The question is at which pressure the mean nearest-neighbour distance of SrCaRu2O6 (I-42m) reaches 2.0585 Å, within 0.0010 Å. I answered it with PBEsol calculations in VASP. For reference, the setup only allows runs at 0, 2.5, 5 and 7.5 GPa.

I started at 0 GPa and got 2.0668 Å. The current value is too high, and pressure usually brings the atoms closer together. That makes 5 GPa the sensible next step. It gave 2.0500 Å. Going by a straight line through the previous two points, the target should be near 2.5 GPa. At 2.5 GPa, the nearest setting on offer, the result is 2.0581 Å. That sits within the tolerance of the target, so no further runs are needed. Total: three runs.

Here are all the runs described above, in the order I ran them:

```
pressure (GPa)  mean nearest-neighbour distance (Å)
0                                            2.0668
5                                            2.0500
2.5                                          2.0581
```